For Al2Ga4Sb3P3 (P-4m2), the strain along [110] under uniaxial stress is sought at which the density comes to 4.349 g/cm³ (within 0.004 g/cm³). The runs use PBE in VASP 6.6.1. Only the settings -2.4, -1.2, 0, +1.2 and +2.4 % are available for runs.

The search starts at -1.2 %, which gives 4.370 g/cm³.

So far the value is too high, and stretching a crystal usually lowers its density. Hence the next run uses 0 %. Result: 4.350 g/cm³.

The target 4.349 g/cm³ is met within the tolerance, and the search ends.